The aim is to find the biaxial strain in the (001) plane at which the minimum direct gap of NaCl (rock salt) reaches 8.07 eV, within 0.01 eV. This is determined by calculations with G0W0@PBE in ABINIT 10.8.3. Structural relaxation preceded these calculations and was performed with PBE. Calculations can be carried out only at the following settings: -2.4, -1.2, 0, +1.2 and +2.4 %.

At 0 %, the first run yields 7.98 eV. The value lies below the target. To establish the direction, a second run is made at -2.4 %, with the result 8.07 eV. This result lies within the tolerance, and the search ended.